Using the pressure to bring the lattice parameter a of CsPbI3 (cubic perovskite) to a chosen value

We used CP2K with PBE+D3(BJ) to work out which pressure gave CsPbI3 (cubic perovskite) a lattice parameter a of 6.016 Å, allowing 0.020 Å either way. Only the settings 0, 1, 2 and 4 GPa are admissible for the calculations.

Our first try was at 2 GPa, which came out at 6.148 Å. At this point the value was too high. We knew that pressure usually shortens the lattice parameters, so we moved to 4 GPa, which gave 6.015 Å. This result was close enough to the target of 6.016 Å, and the search ended after two runs. For exactly 6.016 Å, interpolating between the runs gave a setting of about 3.98 GPa.